Matching a required density of MgZnO2 (R-3m) through the strain along [0001] under uniaxial stress

The question was at which strain along [0001] under uniaxial stress MgZnO2 (R-3m) would have a density of 5.322 g/cm³, to within 0.004 g/cm³. Calculations with PBEsol in VASP 6.6.1 were used to answer it. Calculations could be done only for the settings -3, -2, -1 and 0 %, and no values between or beyond these were available.

The first run, at -3 %, gave 5.377 g/cm³.
At this point the value was too high. From physics, stretching a crystal usually lowers its density. Following this, -1 % was run next and gave 5.323 g/cm³.
Since this lay within the tolerance, no further runs were needed, and two runs had been made in total.